At which strain along [110] under uniaxial stress does Si (diamond) have a mean nearest-neighbour distance of 2.3648 Å, within 0.0002 Å? To find out, we run SCC-DFTB calculations in DFTB+ at several settings. Here the available settings are -1.5, -0.75, 0, +0.75 and +1.5 %, and results exist for no others.

Starting at 0 %, the result is 2.3640 Å. The result up to now is too low. It is known that stretching a crystal usually moves its atoms apart, so the setting should be changed in that sense, and we therefore try +1.5 %, obtaining 2.3653 Å. On a straight line through the last two points, the target lies at about +0.92 %. The closest setting we can use is +0.75 %, and there the result is 2.3647 Å. This is within the tolerance, so the search ends here after three runs.